This search determines the strain along [001] under uniaxial stress that gives PtS (P4_2/mmc) a mean nearest-neighbour distance of 2.3159 Å within 0.0009 Å. Each run is an r2SCAN calculation in VASP. No runs can be made at settings other than -1.5, 0, +1.5 and +3 %.

At +1.5 %, the first calculation gives 2.3278 Å. The next run uses 0 % and gives 2.3217 Å. It was chosen because the value so far is too high and stretching a crystal usually moves its atoms apart. A straight line through the last two runs reaches the target at about -1.4 %. The nearest available setting is -1.5 %, which gives 2.3161 Å. The value falls inside the tolerance, which ends the search.

The table below lists all runs described above in the order they were performed.

| strain (%) | mean nearest-neighbour distance (Å) |
|---|---|
| 1.5 | 2.3278 |
| 0 | 2.3217 |
| -1.5 | 2.3161 |